# Search for the pressure that yields a target lattice parameter a in LaYAl2O6 (P4/mmm)

A target lattice parameter a of 3.7333 Å for LaYAl2O6 (P4/mmm), within 0.0020 Å, is approached by varying the pressure, with each run computed using MACE-MPA-0 in MACE. Only the settings 0, 2.5, 5 and 7.5 GPa were accessible to the calculations.

A value of 3.7202 Å results from the initial calculation at 7.5 GPa. 5 GPa was tried next, because the value so far was too low and pressure usually shortens the lattice parameters. It gave 3.7346 Å. With this value, the target of 3.7333 Å is reached within the tolerance after two runs, and the search was stopped.